**Target electronic permittivity in crystals that contain titanium**

Which of 11 crystals that contain titanium has an electronic permittivity of 6.6, within 0.6? The electronic permittivity is calculated with PBEsol in Quantum ESPRESSO 7.5, one candidate at a time.

Values of band gap from earlier calculations are available for all candidates and are shown in the following table.

```
candidate     structure  band gap (eV)
BaTi2PbO6         Fm-3m          1.856
HfTi2GeO8            P3          3.604
KLaTiO4          P4/nmm          2.443
ZrTiO4           P2_1/c          2.174
TiRhAs     half-Heusler          0.825
TiSi4GeN8         F-43m          3.052
TiGeO4             Pnc2          2.473
Sr2TiSnO6          I4/m          3.071
ZrHf2TiO8            P1          2.935
Sr2ZrTiO6          Amm2          2.786
TiPtSn     half-Heusler          0.810
```

The search draws on a trend seen earlier for crystals that contain titanium: a larger band gap mostly comes with a lower electronic permittivity. We start with Sr2ZrTiO6: 4.9. Too low. Next is TiGeO4, whose band gap is smaller at 2.473 eV. Result: 5.9. Joining the last two results by a straight line gives a band gap of roughly 2.254 eV. Among those left, ZrTiO4 is nearest at 2.174 eV. It yields 6.4. The search therefore ends: this is the crystal sought.